Using VASP with r2SCAN, I searched for the biaxial strain in the (001) plane at which the mean nearest-neighbour distance of SrLaCuO4 (Cmmm) comes to 2.0813 Å, within 0.0020 Å. The settings we could run are -2.4, -1.6, -0.8 and 0 %. Nothing in between was computed.

At -0.8 % the result is 2.1033 Å. The value so far is too high. Since stretching a crystal usually moves its atoms apart, the next run goes to -1.6 %, which gives 2.0926 Å. Drawing a straight line through the last two results puts the target near -2.44 %. I ran the nearest setting, -2.4 %, and got 2.0820 Å. That meets the target of 2.0813 Å within the tolerance. The search is finished.